## The strain along [100] under uniaxial stress required for a target minimum optical phonon frequency of TaW (Cmmm)

The minimum optical phonon frequency of TaW (Cmmm) should reach 104.12 cm⁻¹, within 0.40 cm⁻¹. The strain along [100] under uniaxial stress needed for this is found from EAM calculations in LAMMPS 22 Jul 2025. Calculations are available only at the following settings: -3, -1.5, 0, +1.5 and +3 %.

Starting at 0 %, the value comes out as 100.83 cm⁻¹.

This is too low, and one run does not show which way to go. A second run at +1.5 % gives 103.04 cm⁻¹.

Still short of the target, the next run goes further, to +3 %, and yields 104.87 cm⁻¹.

Neither +1.5 % nor +3 % gives a result within the tolerance, although the target of 104.12 cm⁻¹ lies between their results and no setting exists between them. The closer of the two is +3 %, with 104.87 cm⁻¹. Linear interpolation puts the target near +2.4 %.